This section describes a search among 14 crystals that contain cadmium for an effective electron mass of 0.21 mₑ, allowing 0.02 mₑ. Candidates are calculated one at a time with PBE in GPAW 26.7.0.

For each candidate, the minimum direct gap is already known from earlier calculations, and we list it below.

| candidate | structure | minimum direct gap (eV) |
|---|---|---|
| MgCd2HgSe4 | Pmm2 | 0.492 |
| CaCdAsI | Pmm2 | 1.426 |
| CaZnCdTe3 | P3m1 | 0.882 |
| CaCdF4 | P4/mmm | 4.256 |
| MgZnCdO3 | Cm | 0.788 |
| MgCd2SnSe4 | Pmm2 | 1.386 |
| MgZn2CdTe4 | Cm | 1.106 |
| V2Cd2O7 | C2/m | 2.597 |
| ZnCd3Se2S2 | Pm | 0.619 |
| CdGeN2 | P2_1/c | 0.754 |
| CdZnS2 | P3m1 | 1.301 |
| ZnCdHg2S4 | Cm | 0.353 |
| Zn3CdS4 | Amm2 | 1.564 |
| CdPbTe2 | R3m | 1.304 |

We know from earlier results that, within crystals that contain cadmium, a larger minimum direct gap usually comes with a larger effective electron mass, and we let this guide the choice.

1. Starting with MgZn2CdTe4, we obtain an effective electron mass of 0.09 mₑ.
2. We are below the target, so a crystal with a larger minimum direct gap comes next. For CaCdAsI, with 1.426 eV, the value is 0.23 mₑ.

The result agrees with the target within the tolerance, so the search ends with this crystal.